Adjusting share of Pb replaced by Sn to reach a chosen lattice parameter a in Pb4TeSe2S (Pmmm)

I wanted to find the share of Pb replaced by Sn at which the lattice parameter a of Pb4TeSe2S (Pmmm) reaches 4.30 Å, within 0.01 Å, using PBEsol calculations in VASP 6.6.1. In this setup, runs are possible only at 0, 25, 50, 75 and 100 %.

At 75 %, the first result was 4.24 Å. The value is below the target. To find the direction, I tried 25 %, which gave 4.30 Å. The result lies within the tolerance of the target, so no further runs are needed.